# Screening crystals of space group P-4m2 that contain chlorine for a given formation energy

The question is which of 8 crystals of space group P-4m2 that contain chlorine has a formation energy of −2.232 eV/atom, within 0.080 eV/atom. The formation energy was calculated for one candidate at a time, with MACE-MPA-0 in MACE. The table below gives the volume per atom of the candidates, taken from earlier calculations.

| candidate | volume per atom (Å³) |
|---|---|
| Mn2NCl | 15.0 |
| Cs2Sn2Br3Cl3 | 38.2 |
| Cs2Pb2Br3Cl3 | 40.8 |
| Pt2NCl | 16.0 |
| Cs2Sr2Br3Cl3 | 40.5 |
| Cs2Ba2Br3Cl3 | 47.0 |
| Cs2Sn2I3Cl3 | 42.8 |
| Zn2NCl | 18.0 |

Among crystals of space group P-4m2 that contain chlorine, a larger volume per atom has generally gone together with a lower formation energy in earlier results. The selection here is guided accordingly.

Starting with Cs2Pb2Br3Cl3, the result is −1.544 eV/atom. The value is too high. Moving to a larger volume per atom, the next candidate was Cs2Ba2Br3Cl3, with 47.0 Å³, and it gave −2.251 eV/atom. This crystal is therefore the one that was sought.